The question is which of 9 crystals of space group I-4m2 reaches a mean nearest-neighbour distance of 2.901 Å, with a tolerance of 0.030 Å. PET-OMAD-S calculations in UPET test one candidate at a time.

The mean atomic mass of each candidate is already known:

```
candidate   mean atomic mass (u)
La3Ta2N3O4                  73.7
BaSrSi4                     56.2
YAlGa2N4                    38.9
ZnNiPCl                     47.6
Al5AsP4                     33.4
AlGa2PN2                    37.6
KLiZnTe2                    73.3
AlGa2SbP2                   58.4
In2SnTe4                   122.7
```

Earlier results for crystals of space group I-4m2 show that those with a higher mean atomic mass mostly have a larger mean nearest-neighbour distance, and this guides the choice.

BaSrSi4 comes first. Its mean nearest-neighbour distance is 2.632 Å.

That lies below the target. Choosing a higher mean atomic mass leads to La3Ta2N3O4, at 73.7 u, which gives 2.161 Å.

The result for La3Ta2N3O4 moved away from the target, against the rule of thumb, so mean atomic mass is not all that counts. The search goes on. Since the value is too low, In2SnTe4 follows, with its higher mean atomic mass of 122.7 u. The result is 2.906 Å.

Its result matches the target of 2.901 Å within the tolerance, and the search stops after three runs.